This search varies the strain along [100] under uniaxial stress for ZrHfTi2O8 (Cmm2) until its transverse strain comes within 0.01 % of -0.12 %. Each run uses PBEsol in VASP 6.6.1. Runs are possible only at -1, -0.5, +0.5 and +1 %.

The first run, at -0.5 %, gives 0.07 %. Because a crystal that is stretched in one direction usually shrinks across it, a value that is too high calls for a step toward +0.5 %. That run yields -0.06 %. The linear estimate from the last two runs is about +0.96 %. We run at +1 %, the closest available setting, and get -0.12 %. The value falls within the tolerance. No further run is needed.

This table collects the runs described above and keeps their original order.

| strain (%) | transverse strain (%) |
|---|---|
| -0.5 | 0.07 |
| 0.5 | -0.06 |
| 1 | -0.12 |